Screening crystals that contain niobium by formation energy

Looking among 10 crystals that contain niobium for a formation energy of −2.8551 eV/atom within 0.1000 eV/atom. Formation energy is calculated for one candidate at a time, with SevenNet-l3i5 in SevenNet. Mean atomic mass is known for all candidates and listed here:

| candidate | structure | mean atomic mass (u) |
|---|---|---|
| Nb3CN2 | P-6m2 | 53.12 |
| Zr2NbO6 | Immm | 41.26 |
| Sr3Zr2Nb2O12 | R-3m | 43.32 |
| Sr3HfNb2O9 | P-3m1 | 51.41 |
| Na2TaNbO6 | Pmm2 | 41.58 |
| Nb3Mo | Fm-3m | 93.67 |
| NaNb4O5F | P4/mmm | 44.87 |
| NbCo2NiSi2 | Pmn2_1 | 54.27 |
| Hf2TiNbN4 | I-4m2 | 69.22 |
| NbVW2 | Cm | 127.88 |

For crystals that contain niobium, earlier results link a higher mean atomic mass mostly to a higher formation energy, which guides the next choice.

The first candidate, NbVW2, gives −0.0515 eV/atom. To bring the result down, Hf2TiNbN4 was tried, having a lower mean atomic mass of 69.22 u. It gives −1.5764 eV/atom. The result is too high, so Zr2NbO6 follows, its mean atomic mass lower at 41.26 u. Result −2.9067 eV/atom. It is within tolerance, so this is the crystal sought.